Problem: at which share of Ga replaced by Al does the transverse speed of sound of HfZn3Ga3 (R-3m) reach 2.841 km/s, within 0.020 km/s? We answer this with r2SCAN calculations in the unnamed code. Calculations are available only at the following settings: 0, 33.3, 66.7 and 100 %.

To start, we try 33.3 %, which gives 2.717 km/s.
So far the value is below the target. A second point at 0 % gives 2.572 km/s.
A straight line through the last two runs reaches the target at about 62 %. The nearest available setting is 66.7 %, which gives 2.854 km/s.
With this result inside the tolerance, the search ends after three runs.